Which of the crystals that contain silver meets the minimum direct gap requirement

Out of 10 crystals that contain silver, one with a minimum direct gap of 3.437 eV is wanted, within 0.100 eV. The minimum direct gap of each candidate is calculated separately, with HSEsol in VASP 6.6.1. Structural relaxation was done in advance with PBEsol, and these calculations start from the relaxed structures.

The known mean atomic mass of all candidates is listed below.

| candidate | structure | mean atomic mass (u) |
|---|---|---|
| NaAgH2F4 | C2/m | 26.1 |
| Al3Cu2AgO6 | C2/m | 34.3 |
| Ba2AgClO2 | R-3m | 75.0 |
| AgBiSe2 | R-3m | 118.7 |
| ZnAg2SnTe4 | I-42m | 113.8 |
| GaAgSe2 | I-42d | 83.9 |
| Cs2ScAgCl6 | P4/mmm | 63.1 |
| LiAl4Ag3O8 | C2 | 35.4 |
| CuAgGeS3 | Cm | 56.7 |
| Ag5PS4 | Cmc2_1 | 69.9 |

In earlier results for crystals that contain silver, the mean atomic mass and the minimum direct gap mostly move in opposite directions, so that a higher mean atomic mass tends to mean a smaller minimum direct gap. The candidates are picked with this in mind.

First, NaAgH2F4 is calculated, giving 4.446 eV. The result is above the target. We therefore move to a crystal with a higher mean atomic mass, namely CuAgGeS3 (56.7 u), which gives 0.581 eV. A linear estimate from the last two results places the target near a mean atomic mass of 34.1 u. The closest remaining candidate is Al3Cu2AgO6 (34.3 u), which gives 3.702 eV. A linear estimate puts the target at a mean atomic mass of about 36.2 u. Of the remaining crystals, LiAl4Ag3O8 comes closest with 35.4 u, and its calculation gives 2.939 eV. After four runs, the search ends without a match. The results so far, together with the rule that guided the search, place the wanted crystal at a mean atomic mass between 34.3 u and 35.4 u. None of the remaining candidates falls in that range. The closest result was that of Al3Cu2AgO6, at 3.702 eV.